Here we want to know what share of Al replaced by In brings the mean nearest-neighbour distance of Al2S3 (R-3c) to 2.429 Å, within a tolerance of 0.008 Å. Each step is a calculation with MACE-MPA-0 using MACE. You cannot pick any value you like here. Runs are possible at 0, 25, 50, 75 and 100 %, and at no other settings.

As a first run, we take 100 %. This gives 2.578 Å.

Because we started at an extreme setting and the result was too high, there is only one direction left to go. Next comes 75 %, which gives 2.488 Å.

Next, we draw a straight line through the last two points. It meets the target near 59 %, so we run at 50 %, the closest setting, and get 2.432 Å.

Since this lies within the tolerance, no further runs are needed.